### Which biaxial strain in its plane brings the mean nearest-neighbour distance of HfTe2 (single layer) to a set value?

You vary the biaxial strain in its plane for HfTe2 (single layer) until its mean nearest-neighbour distance comes to 2.921 Å within 0.001 Å. The calculations run in VASP with PBE. You can run the calculation only at 0, +1, +2 and +3 %.

At +2 %, the first calculation yields 2.913 Å. So far the result is too low. We know that stretching a crystal usually moves its atoms apart. This tells us which side to search, and the next run uses +3 %, which gives 2.921 Å. This lies within the tolerance, so the search stops.